# Locating a crystal with a set electron affinity among single layers

Task: find which of 13 single layers has an electron affinity of 5.21 eV, within 0.05 eV. The electron affinity is calculated for one candidate at a time with LDA in PySCF 2.15.1. Prior to these calculations, all structures had been relaxed with rev-vdW-DF2.

The band gap of each candidate is known from earlier calculations and is listed below.

```
candidate    band gap (eV)
Ge2Bi3SbTe8           0.91
MoCl3                 0.21
GaTe                  1.39
PtSnSe2S2             0.79
GeI2                  2.10
PbSb2Te4              0.74
PtSn3Se8              0.89
Ag2ReCl6              0.44
MoS2                  1.77
Ge2SeS                1.22
Sb4Te3Se3             0.48
GeSnTe2               0.73
GeSnO2                1.60
```

Guiding rule, from earlier results for single layers: the band gap and the electron affinity mostly move in opposite directions, so a larger band gap points to a smaller electron affinity. First candidate: PbSb2Te4. Calculated electron affinity: 4.61 eV. Too low. Moving to a smaller band gap, MoCl3 (0.21 eV) is calculated and yields 5.19 eV. The search ends here with this crystal. Total: two runs.